We have 9 crystals of space group P1 and want the one whose formation energy is -1.860 eV/atom, give or take 0.080 eV/atom. Each candidate is calculated separately with PBE in CP2K.

For each candidate, the mean nearest-neighbour distance is known from earlier work. The table lists them.

\begin{tabular}{lr}
\hline
candidate & mean nearest-neighbour distance (Å) \\
\hline
HfW3Se8 & 2.5465 \\
GeSnSb4Te8 & 2.8796 \\
SnPbTeSe & 2.9682 \\
Si2GeSn3O12 & 1.7593 \\
CaAlGa3O7 & 1.8610 \\
GeSnSb4Se8 & 2.6547 \\
TaNbSb2O10 & 1.9449 \\
Ba3GeSnB6O16 & 1.6240 \\
GeSnSb4S8 & 2.4730 \\
\hline
\end{tabular}

Earlier results for crystals of space group P1 show that those with a larger mean nearest-neighbour distance mostly have a higher formation energy. That is a useful guide when choosing the next candidate.

1. Starting with CaAlGa3O7, the result is -2.276 eV/atom.
2. To bring the value up, the next candidate needs a larger mean nearest-neighbour distance. That is TaNbSb2O10, with 1.9449 Å, which gives -1.863 eV/atom.

So this crystal is the one, found after two runs.